## The biaxial strain in the (001) plane at which CaPd2P2 (I4/mmm) reaches the wanted density

For CaPd2P2 (I4/mmm), we want a density of 5.983 g/cm³ (within 0.009 g/cm³) and ask which biaxial strain in the (001) plane gives it. Calculations with PET-OMat-S in UPET 0.3.1 were used to find out. The runs were limited to 0, +1, +2 and +3 %, so no other settings were available to us.

The first run, at 0 %, gives 6.158 g/cm³. Since stretching a crystal usually lowers its density and our value was too high, it made sense to try +1 % next. That run gave 6.099 g/cm³. Drawing a straight line through the last two results puts the target near +3.0 %, so we ran the closest available setting, +3 %, and got 5.982 g/cm³. That lies within the tolerance of the target, so no more runs are needed.